This part searches for a value of the pressure that brings the density of CsInSO (Pmm2) to 4.773 g/cm³. Results within 0.030 g/cm³ count as a match. The method is PBE, and the program is VASP. Runs are possible only at the following settings: 0, 1.5, 3 and 4.5 GPa.

The first calculation is at 0 GPa. The result is 4.374 g/cm³. So far the result is too low. Since pressure raises the density, the next setting should be 3 GPa. The run with 3 GPa gives 4.688 g/cm³. A straight line through the last two runs reaches the target at about 3.8 GPa. The nearest available setting is 4.5 GPa. It gives 4.823 g/cm³. The target of 4.773 g/cm³ cannot be met with the available settings. It lies between the results of the neighbours 3 GPa and 4.5 GPa. Both results are outside the tolerance. The nearest is 4.5 GPa, at 4.823 g/cm³. The target would be reached at about 3.9 GPa on a straight line between them.

All runs are collected in the following table. They appear in the order in which they were done.

\begin{tabular}{lr}
\hline
pressure (GPa) & density (g/cm³) \\
\hline
0 & 4.374 \\
3 & 4.688 \\
4.5 & 4.823 \\
\hline
\end{tabular}